# Finding the strain along [100] under uniaxial stress that gives PtRhPb4 (Cmme) the right mean nearest-neighbour distance

This search looks for the strain along [100] under uniaxial stress that brings the mean nearest-neighbour distance of PtRhPb4 (Cmme) to 2.9550 Å, to within 0.0007 Å, using PBE in Quantum ESPRESSO 7.5. Because runs can only be performed at -1, 0, +1 and +2 %, the question comes down to choosing among these settings.

To begin with, a run at 0 % gives 2.9470 Å. So far the result is too low. Physics offers a guide here: stretching a crystal usually moves its atoms apart. Following that hint, the next run uses +1 % and yields 2.9523 Å. The direction was right and the distance too short. Going on to +2 % gives 2.9545 Å. That falls inside the tolerance, which brings the search to a close.